Which of 10 crystals that contain palladium had a volume per atom of 20.6 Å³, within 0.3 Å³? We calculated one candidate after another with SevenNet-l3i5 in SevenNet.

Each candidate's mean atomic mass, known beforehand, is listed here.

| candidate | structure | mean atomic mass (u) |
|---|---|---|
| FeCoNiPd | P2/m | 70.0 |
| NiPd | Fd-3m | 82.6 |
| Pd2BC2 | I4/mmm | 49.5 |
| CoPdF4 | Cmmm | 40.2 |
| CePdBi | half-Heusler | 151.8 |
| PdPtGe | P-62m | 124.7 |
| Co4Pd | Cmcm | 68.4 |
| PdSe2 | Pa-3 | 88.1 |
| Fe3Ni7PdPt | Pmmm | 73.3 |
| AlPd | Pnma | 66.7 |

For crystals that contain palladium, a higher mean atomic mass had mostly come with a larger volume per atom in earlier results, so the search followed that trend.

First, CoPdF4 was calculated and gave 13.1 Å³. This was too low, so the next candidate had a higher mean atomic mass: PdSe2, at 88.1 u. It gave 20.5 Å³. It met the target of 20.6 Å³, so no further crystals were examined.